The task is to find the strain along [001] under uniaxial stress that gives Ba2ZrTiO6 (Pmm2) a volume per atom of 13.80 Å³, to within 0.01 Å³. The runs use PBEsol in VASP. Calculations are available only at the following settings: -0.75, 0, +0.75 and +1.5 %.

At −0.75 %, the result is 13.68 Å³. The value so far is too low. Since stretching a crystal usually gives it more volume, the next run moves to +0.75 %, which gives 13.80 Å³. The search is complete, since the result now meets the target of 13.80 Å³ within the tolerance. It used two runs.